# Finding the strain along [010] under uniaxial stress at which Pd2Pt2SiGe (Cm) reaches a given volume per atom

We want to find the strain along [010] under uniaxial stress that brings the volume per atom of Pd2Pt2SiGe (Cm) to 15.984 Å³, with a tolerance of 0.006 Å³, using r2SCAN calculations in the unnamed plane-wave code. Only the settings -2.4, -1.2, 0, +1.2 and +2.4 % are open to calculation, so the search proceeds over this list alone.

We begin at 0 % and obtain 15.956 Å³. So far the value is too low. Since stretching a crystal usually gives it more volume, the next setting should lie on the side that corrects this, and we therefore try +2.4 %, which gives 16.014 Å³. The straight line through the two latest runs meets the target at about +1.2 %. Taking the nearest available setting, +1.2 %, we find 15.985 Å³. That is close enough to 15.984 Å³ to meet the tolerance, and the search is therefore finished.